Searching crystals of space group P3m1 for a target maximum zone-centre phonon frequency without LO shift

Our task is to find, among 13 crystals of space group P3m1, a crystal with a maximum zone-centre phonon frequency without LO shift of 226 cm⁻¹, within 20 cm⁻¹. Each candidate is calculated in turn with PBEsol, using the unnamed plane-wave code. Earlier calculations provide the bulk modulus for each of the candidates, and we collect these values in the table that follows.

\begin{tabular}{lr}
\hline
candidate & bulk modulus (GPa) \\
\hline
Al6SbAs3P2 & 72 \\
TiTaSi2C4 & 200 \\
Zn2CdHgS4 & 67 \\
MgSnN2 & 122 \\
NbGaN2 & 191 \\
ZrNb2WN4 & 328 \\
Cu2AgIr & 195 \\
Zn4TeSe3 & 60 \\
NbVBC & 279 \\
Zr2HfCN2 & 262 \\
InAgAu2 & 114 \\
TiV2MoN4 & 341 \\
TaGaN2 & 198 \\
\hline
\end{tabular}

Since earlier results for crystals of space group P3m1 mostly pair a higher bulk modulus with a higher maximum zone-centre phonon frequency without LO shift, we can use the bulk modulus to steer the search among these candidates. We start with TaGaN2, whose maximum zone-centre phonon frequency without LO shift comes out as 609 cm⁻¹. Since the result is too high, Zn4TeSe3 comes next. Its bulk modulus of 60 GPa is lower. The calculation gives 234 cm⁻¹. This crystal thus meets the target of 226 cm⁻¹ within the tolerance, and the search is complete after two runs.